## Screening crystals of three elements for a target band gap

We ask which of 14 crystals of three elements has a band gap of 2.241 eV, within 0.200 eV, and calculate the band gap one candidate at a time with HSE06 in VASP. A relaxation with PBE precedes these calculations and fixes the structures.

Each candidate comes with a known mean atomic mass, listed below.

```
candidate	structure	mean atomic mass (u)
CdHgS2	R3m	94.28
BaZrO3	cubic perovskite	55.31
AlIn3As4	P-43m	83.89
YScO3	R3c	36.37
CdSO4	Pmn2_1	34.74
Na3SI	Pm-3m	45.59
Li3CuF6	R-3	19.84
TlSbTe2	R-3m	145.34
GeSnTe2	Cm	111.63
Hg2SeS	P-4m2	128.05
VCrO4	Cmmm	27.82
Y2CdS4	spinel	59.78
K2LiSb	Cmcm	51.72
ZrSO	half-Heusler	46.43
```

Earlier results for crystals of three elements show that those with a higher mean atomic mass mostly have a smaller band gap. This guides the choice of candidates.

We begin with Li3CuF6, which gives 3.616 eV. Since the value lies above the target, we choose a higher mean atomic mass and calculate ZrSO (46.43 u), which gives 2.242 eV. This crystal is the one the search looks for, so it ends here.